**Searching among crystals that contain chromium for a given formation energy**

This section searches 12 crystals that contain chromium for a crystal with a formation energy of -2.0288 eV/atom, to within 0.0400 eV/atom. Each candidate in turn is calculated in Quantum ESPRESSO with PBEsol.

The following table gives the mean atomic mass, known already, for all candidates.

```
candidate    structure  mean atomic mass (u)
CrCuSO              Pm                    41
CrSb         NiAs type                    87
Ta3CrC2       P6_3/mmc                   103
Zr2CrN        P6_3/mmc                    62
CrPO5             P4/n                    23
Cr2C             P-3m1                    39
Cr2AlC        P6_3/mmc                    36
Ti2NbVCr2N6      P-3m1                    36
CrNF              Cmmm                    28
CrWN2         P6_3/mmc                    66
CrAs         NiAs type                    63
TiNb5Cr2C4          Pm                    55
```

For crystals that contain chromium, earlier results link a higher mean atomic mass to a higher formation energy in most cases. The choice of the next candidate follows this rule.

For CrSb, the first candidate, the calculation gives 0.1431 eV/atom. With the last value too high, CrPO5 is taken next, as its mean atomic mass (23 u) is lower. The calculation yields -2.0077 eV/atom. Here the target of -2.0288 eV/atom is met, and the crystal in question has been found after two runs.